The task is to find, among 13 crystals that contain aluminium, one whose longitudinal speed of sound is 5.863 km/s within 0.200 km/s. The longitudinal speed of sound comes from SevenNet-l3i5+D3(BJ) calculations in SevenNet, run for one candidate at a time.

Earlier calculations already provide the mean nearest-neighbour distance of all candidates:

```
candidate          mean nearest-neighbour distance (Å)
Al2AsP (P-4m2)                                    2.39
Al3InSbAs3 (Cm)                                   2.51
RbHf2AlSO5 (Pmmm)                                 2.10
AlInO3 (Cm)                                       1.90
NaLiAl2O4 (C2/m)                                  1.99
AlInSe3 (Cm)                                      2.51
Sc8AlGaN10 (R-3m)                                 2.19
AlGaIn2Sb4 (Cm)                                   2.70
MgZnAlGa3O8 (R3m)                                 1.96
Al2PO5 (P-1)                                      1.66
Al4As3P (P3m1)                                    2.41
AlIn3Sb2P2 (R3m)                                  2.61
ScTa2AlO8 (P2)                                    1.93
```

In earlier results for crystals that contain aluminium, the mean nearest-neighbour distance and the longitudinal speed of sound mostly move in opposite directions. A larger mean nearest-neighbour distance therefore points to a lower longitudinal speed of sound, and that guides the choice.

1. The first candidate is MgZnAlGa3O8, with a longitudinal speed of sound of 7.315 km/s.
2. Too high. The next candidate is Sc8AlGaN10, whose mean nearest-neighbour distance is larger at 2.19 Å, and it gives 8.953 km/s.
3. Sc8AlGaN10 broke the rule of thumb and moved the result away from the target, so more than the mean nearest-neighbour distance is involved. The search continues. To bring the value down, the next candidate has a larger mean nearest-neighbour distance: AlGaIn2Sb4 (2.70 Å). The result is 3.447 km/s.
4. That is too low, so the next pick has a smaller mean nearest-neighbour distance: Al2AsP, with 2.39 Å. It gives 6.628 km/s.
5. The last result lies above the target. Going to a larger mean nearest-neighbour distance, the choice is Al3InSbAs3 with 2.51 Å, giving 4.658 km/s.
6. A straight line through the last two results puts the target at a mean nearest-neighbour distance of about 2.44 Å. Of the remaining candidates, Al4As3P comes closest with 2.41 Å, and it gives 5.967 km/s.

That matches the target within the tolerance, so the search stops with this crystal.